Which of 8 crystals that contain platinum reaches a maximum zone-centre phonon frequency without LO shift of 280.5 cm⁻¹ within 5.0 cm⁻¹? I address this with PET-OMat-S calculations in UPET, one candidate after another. The table gives the mean nearest-neighbour distance of every candidate, as obtained in earlier calculations.

```
candidate           mean nearest-neighbour distance (Å)
Mn3Fe5Pt2 (R-3m)                                 2.4104
Zn3Pt3Sn2 (Pm)                                   2.6678
GaPt2Sb (Pmn2_1)                                 2.6107
Hf4PtSnC4 (P3m1)                                 2.2062
MnFe2Co7Pt2 (Pmm2)                               2.5021
Al3AgPtRh (P4mm)                                 2.6469
PdPt3 (Cu3Au type)                               2.7981
CoPt (WC type)                                   2.6429
```

Among crystals that contain platinum, a larger mean nearest-neighbour distance has mostly gone with a lower maximum zone-centre phonon frequency without LO shift in earlier results, and I rely on this to choose among the candidates.

1. The first candidate is Zn3Pt3Sn2, for which I obtain 205.4 cm⁻¹.
2. Since the value is too low, the next candidate should have a smaller mean nearest-neighbour distance. I take GaPt2Sb (2.6107 Å), which yields 211.0 cm⁻¹.
3. With the result below the target, I move to MnFe2Co7Pt2, whose mean nearest-neighbour distance of 2.5021 Å is smaller. The calculation gives 278.1 cm⁻¹.

This crystal is the one sought, as its value is close enough to 280.5 cm⁻¹ to meet the tolerance.